**Adjusting biaxial strain in the (100) plane to bring MgZnCl4 (C2/m) to a target band gap**

For MgZnCl4 (C2/m) I look for the biaxial strain in the (100) plane that brings the band gap to 5.96 eV, give or take 0.01 eV, using HSE06@PBE in GPAW. I did not relax the structures with the method used for these numbers. They were relaxed with PBE+D3(BJ) first. Runs are possible at -1.6, -0.8, 0, +0.8 and +1.6 % only, so I have to work with those points.

Starting point: 0 %, giving 5.86 eV. This falls short of the target. I do not yet know the direction, so the second run is at +0.8 %. Result: 5.80 eV. A straight line through the last two runs reaches the target at about -1.33 %. The nearest available setting is -1.6 %, which gives 5.95 eV. That is within the tolerance, so I stop here after three runs.

For reference, here are all the runs, in the order I ran them.

| strain (%) | band gap (eV) |
|---|---|
| 0 | 5.86 |
| 0.8 | 5.80 |
| -1.6 | 5.95 |